Among 15 crystals of space group R3, I looked for a Young's modulus of 90.32 GPa to within 6.00 GPa, calculating one candidate at a time with MACE-MPA-0 in MACE.

Earlier calculations already give the volume per atom of each candidate, and I have collected them in the table below.

| candidate | volume per atom (Å³) |
|---|---|
| ZnCuGe2O6 | 9.96 |
| Fe3MoGe4 | 13.56 |
| Pd4Te7Se | 24.47 |
| MgTeO | 17.84 |
| YScGa2O6 | 11.66 |
| ZnCuSn2O6 | 11.84 |
| Ti2AgSbO6 | 14.34 |
| Cr2AlSbSe6 | 24.23 |
| InCuGe2O6 | 11.22 |
| Cd2SiGeO6 | 11.27 |
| LaYAl2O6 | 12.04 |
| ZnCuPb2O6 | 12.54 |
| Ti3Ag2P6TeO24 | 13.74 |
| Cu4SiGeSn2O12 | 10.45 |
| LaScFeBiO6 | 13.36 |

For crystals of space group R3, earlier results show a clear tendency: a larger volume per atom mostly comes with a lower Young's modulus. I let this guide the choice.

I began with Cu4SiGeSn2O12 and got 151.45 GPa.

Since the value is too high, I chose Ti2AgSbO6, with a volume per atom of 14.34 Å³, which is larger. The result is 34.48 GPa.

A straight line through the last two results puts the target at a volume per atom of about 12.48 Å³. Of the remaining candidates, ZnCuPb2O6 comes nearest (12.54 Å³), and it gives 89.20 GPa.

That meets the target of 90.32 GPa, so this crystal is the one.